## Matching a wanted mean nearest-neighbour distance across crystals of space group P4/mmm

We search 11 crystals of space group P4/mmm for a mean nearest-neighbour distance of 2.7000 Å, allowing 0.0200 Å. One candidate at a time is calculated with r2SCAN in VASP.

The table below lists the mean atomic mass of every candidate, known beforehand.

```
candidate   mean atomic mass (u)
BaNa2NCl                      47
TiTa4Ru5                     128
NaLaAsI                       91
Y2GaInAs4                     83
AlAg                          67
BaSnSO2                       64
HfNbCr2Mo4                    95
BaPd2Sb2                     119
CrSO6                         23
Cu6AuSn                       87
ScZnAu6                      162
```

Guide for the search: in earlier results for crystals of space group P4/mmm, a higher mean atomic mass mostly came with a larger mean nearest-neighbour distance. We start with BaSnSO2 and obtain 2.3743 Å. This is too low, so the next candidate has a higher mean atomic mass: HfNbCr2Mo4, at 95 u. It gives 2.7016 Å. This crystal is the one sought, and the search ends.